This section shows how the pressure needed for a mean nearest-neighbour distance of 2.467 Å in NiPd2RuGe2 (P-6m2) can be found by calculation. We accept a deviation of 0.002 Å and use PBEsol in GPAW 26.7.0. Only the settings 0, 2.5, 5 and 7.5 GPa are available for the calculations.

We begin at 0 GPa and obtain 2.488 Å. The value so far is too high. We know that pressure usually brings the atoms closer together, so the next setting to try is 5 GPa. It gives 2.470 Å. The change went the right way but fell short. A further step, to 7.5 GPa, yields 2.461 Å. No available setting gives a result within the tolerance. The neighbouring settings 5 GPa and 7.5 GPa give results on either side of the target of 2.467 Å, yet both miss it. Of these, 5 GPa comes closest, with 2.470 Å. Interpolating linearly between them, we would expect the target at about 5.8 GPa.